**Finding the biaxial strain in the (0001) plane that gives Co2Pd (CdI2 type) a chosen mean nearest-neighbour distance**

In this part I wanted to find out at which biaxial strain in the (0001) plane the mean nearest-neighbour distance of Co2Pd (CdI2 type) reaches 2.4484 Å, within 0.0010 Å. To answer this I ran calculations with PBEsol in VASP 6.6.1. I could only run the calculations at -3, -2, -1 and 0 %.

My first run, at 0 %, gave 2.4572 Å. The value so far was too high. Since stretching a crystal usually moves its atoms apart, I moved to -1 %, which gave 2.4487 Å. Since this lies within the tolerance, I took it as the final result and stopped.